### Dependence of the volume per atom of YNi2B2C (I4/mmm) on strain along [001] under uniaxial stress

The question is which strain along [001] under uniaxial stress brings the volume per atom of YNi2B2C (I4/mmm) to 10.86 Å³, within 0.01 Å³. It is answered by PBE calculations carried out with ABINIT. Runs are available at -3, -2, -1 and 0 % and at no intermediate or further settings.

The first run, at 0 %, gives 10.90 Å³.

So far the result is too high. From physics, stretching a crystal usually gives it more volume. Accordingly, −2 % was run next, and it gave 10.83 Å³.

A linear estimate from the last two results gives about −1.1 %. The closest setting that can be used is −1 %, and it gives 10.86 Å³.

The result is within the tolerance, which ends the search. In total, three runs were needed.